Exercise: which of 10 crystals that contain aluminium has a density of 8.1 g/cm³, within 0.2 g/cm³? The density is calculated one candidate at a time with PBE in VASP 6.6.1.

Known values of the mean atomic mass for the candidates are as follows.

| candidate | structure | mean atomic mass (u) |
|---|---|---|
| TaAl3O | R-3m | 55.6 |
| Al5Co3Ru2 | P4/mmm | 51.4 |
| Al4GaRu2 | P-3m1 | 54.3 |
| Mn2Al2Cu | P-6m2 | 45.5 |
| AlB2As3 | P-3m1 | 45.6 |
| Sr4AlO5 | P3m1 | 45.7 |
| Al2O5 | C2/m | 19.1 |
| AlW | R-3m | 105.4 |
| Be2Al | P4_2/mmc | 15.0 |
| Ta2AlN2 | P-4m2 | 83.4 |

Earlier results for crystals that contain aluminium show that those with a higher mean atomic mass mostly have a higher density. This guides the choice of the next candidate.

For Mn2Al2Cu, the first candidate, the calculation gives 4.9 g/cm³. This is too low, so a crystal with a higher mean atomic mass is tried next: Ta2AlN2, whose mean atomic mass is 83.4 u. It gives 8.0 g/cm³. The target is met by Ta2AlN2, which gives 8.0 g/cm³. This required two runs.